The aim was to identify, among 8 crystals that contain calcium, a crystal whose formation energy is -2.347 eV/atom to within 0.100 eV/atom, with each candidate calculated in turn by PBE in CP2K 2026.2.

From earlier calculations, the mean nearest-neighbour distance is available for all candidates. These values are listed below.

| candidate | structure | mean nearest-neighbour distance (Å) |
|---|---|---|
| BaCaCu2Se4 | P4/mmm | 2.675 |
| CaSi2 | P6/mmm | 2.622 |
| Ca2Au3PdSi4 | C222 | 2.603 |
| CaMgWMoO8 | I-4 | 1.897 |
| CaMgF4 | P4/mmm | 2.266 |
| Ba2CaHf3O9 | Amm2 | 2.211 |
| CaTi2PbSeO5 | Amm2 | 2.049 |
| CaZrPd4P4 | C2/m | 2.454 |

For crystals that contain calcium, earlier results indicate that the formation energy is mostly higher where the mean nearest-neighbour distance is larger. We use this to guide the choice.

Calculated first, BaCaCu2Se4 has a formation energy of -0.961 eV/atom. With the result above the target, we turned to CaZrPd4P4, whose mean nearest-neighbour distance of 2.454 Å is smaller, and found -0.749 eV/atom. The result for CaZrPd4P4 runs counter to the rule of thumb and lies further from the target, so the mean nearest-neighbour distance does not settle the matter by itself. As the result is too high, CaTi2PbSeO5 was taken next because of its smaller mean nearest-neighbour distance, 2.049 Å, and it gives -2.402 eV/atom. This crystal is therefore the one that was looked for, and the search ends after three runs.